## Adjusting the pressure to reach a set volume per atom in Cs2NbCuSe4 (Fddd)

The aim was to find the pressure for which Cs2NbCuSe4 (Fddd) has a volume per atom of 31.574 Å³, to a tolerance of 0.100 Å³. Calculations were carried out with PBEsol in the unnamed code. Runs are available at 0, 0.5, 1 and 1.5 GPa and at no other settings.

An initial calculation at 0 GPa returned 32.514 Å³. The next setting, 0.5 GPa, was selected on physical grounds: the value so far was too high, and pressure lowers the volume per atom. This run gave 31.572 Å³. The result is within the tolerance, and no further runs were needed. In total the search took two runs.